For HgS (zinc blende), we look for the thickness of a film with (110) faces at which the band gap comes to 0.842 eV, within 0.020 eV. Each run is a calculation with PW91 in PySCF 2.15.1. Before these calculations, the structures had been relaxed with another method, PBEsol. Calculations are available only at the following settings: 6.2, 8.3, 10.4 and 12.5 Å.

The first run, at 10.4 Å, gives 0.615 eV. The value is too low. Since one run cannot tell us in which direction to move, we try a second setting, 6.2 Å, and obtain 0.978 eV. One of the runs at 6.2 Å and 10.4 Å is above the target and the other below, so 8.3 Å, between them, comes next. It gives 0.836 eV. That is close enough to 0.842 eV, and the search stops after three runs.